# Finding the strain along [110] under uniaxial stress that gives Mg2ZnPd (P4/mmm) a chosen mean nearest-neighbour distance

At which strain along [110] under uniaxial stress does the mean nearest-neighbour distance of Mg2ZnPd (P4/mmm) reach 2.7716 Å, within 0.0010 Å? Calculations with PET-OMat-S in UPET 0.3.1 answer this. The choice is limited to -3, -2, -1 and 0 %, since these are the only settings at which runs can be made.

The search starts at 0 %, with a result of 2.7824 Å. It is known that stretching a crystal usually moves its atoms apart. As the value obtained so far is too high, the search moves to -2 %, and the result there is 2.7631 Å.

The last two results, joined by a straight line, reach the target at about -1.1 %. A run at -1 %, the nearest setting, gives 2.7722 Å. This is within the tolerance of the target, so the search ends after three runs.